The biaxial strain in the (110) plane at which the density of BaSrHf2O6 (P4/mmm) reaches 8.209 g/cm³, within 0.020 g/cm³, is determined from PBEsol calculations performed with VASP. Runs could be performed at -1.6, -0.8, 0, +0.8 and +1.6 % only.

At +0.8 %, a value of 7.957 g/cm³ is obtained. The value obtained so far was too low. Since stretching a crystal usually lowers its density, the search was moved to 0 %, where 8.018 g/cm³ was obtained.

The target is estimated at roughly -2.50 % by a straight line through the last two points. The calculation is performed at the nearest available setting, -1.6 %, giving 8.220 g/cm³. The result falls within the tolerance, and the search was terminated at this point.